### A hunt through films with (10-10) faces for a given surface energy

Among 14 films with (10-10) faces, we seek one whose surface energy is 0.605 J/m², within 0.080 J/m². Calculations with PBEsol in GPAW check the candidates one at a time.

For each candidate, the mean nearest-neighbour distance comes from earlier calculations. They are listed here.

| candidate | crystal structure | film | mean nearest-neighbour distance (Å) |
|---|---|---|---|
| Pb6SeS5(10-10) | P-3m1 | 10.9 Å | 2.75 |
| BaNaBi(10-10) | P-62m | 22.3 Å | 3.35 |
| CuSn(10-10) | NiAs type | 14.2 Å | 2.56 |
| LuY(10-10) | R-3m | 4.0 Å | 3.28 |
| MnBi(10-10) | NiAs type | 3.7 Å | 2.75 |
| Al3Cu(10-10) | P-3m1 | 9.6 Å | 2.55 |
| AlCo(10-10) | R-3m | 3.9 Å | 2.35 |
| AlCu(10-10) | R-3m | 5.6 Å | 2.49 |
| NbW2(10-10) | CdI2 type | 15.6 Å | 2.67 |
| Al3Pt2(10-10) | P-3m1 | 7.3 Å | 2.47 |
| ZrSiC2(10-10) | P6_3mc | 8.5 Å | 1.92 |
| MoC(10-10) | NiAs type | 7.5 Å | 2.12 |
| Sn2PbSe2S(10-10) | P-3m1 | 7.3 Å | 2.74 |
| MoP(10-10) | NiAs type | 11.1 Å | 2.39 |

Among films with (10-10) faces, a larger mean nearest-neighbour distance mostly goes with a lower surface energy, according to earlier results. The search uses this to pick the next candidate.

1. We start with Al3Pt2(10-10). The result is 2.063 J/m².
2. Too high. LuY(10-10) has a larger mean nearest-neighbour distance, namely 3.28 Å, so it comes next. It gives 1.256 J/m².
3. The result is above the target. We turn to a crystal with a larger mean nearest-neighbour distance: BaNaBi(10-10), at 3.35 Å. Its result is 0.559 J/m².

The search ends with BaNaBi(10-10). Its value of 0.559 J/m² matches the target of 0.605 J/m².